Using r2SCAN in VASP, we calculated the minimum direct gap of one candidate at a time, looking among 12 crystals of space group I-4m2 for a value of 2.85 eV within 0.10 eV. The calculations started from structures that had been relaxed with PBEsol.

The table below listed the candidates with their mean atomic mass, which was known before the search began.

| candidate | mean atomic mass (u) |
|---|---|
| Al2GaAs3 | 58.08 |
| Ga4InSb3As2 | 90.88 |
| ScNbSi2O8 | 26.84 |
| Al7SbAs6 | 54.30 |
| Hf2SiSnO8 | 52.65 |
| Ga3SbAs2 | 80.13 |
| Ga2InSb2P | 88.13 |
| Ga3PN2 | 44.69 |
| MgCd4Se5 | 86.88 |
| Cd3Te2Se | 111.90 |
| LiCr4SbO8 | 33.19 |
| YNbSi2O8 | 30.50 |

Earlier data on crystals of space group I-4m2 showed a higher mean atomic mass mostly paired with a smaller minimum direct gap. The next candidate was chosen with this in mind.

A first run was made for LiCr4SbO8, giving 1.91 eV.

The last value fell short of the target, so ScNbSi2O8, with its lower mean atomic mass of 26.84 u, was calculated next, giving 3.59 eV.

The linear estimate from the last two runs was a mean atomic mass of about 29.64 u. Among the crystals left, YNbSi2O8, at 30.50 u, was nearest, and its calculation gave 3.26 eV.

The search was closed after three runs. Based on what had been computed and on the rule that steered the choice of candidates, a mean atomic mass between 30.50 u and 33.19 u was expected for the wanted crystal. No untried candidate fell between those bounds. The result nearest to the goal was 3.26 eV, obtained for YNbSi2O8.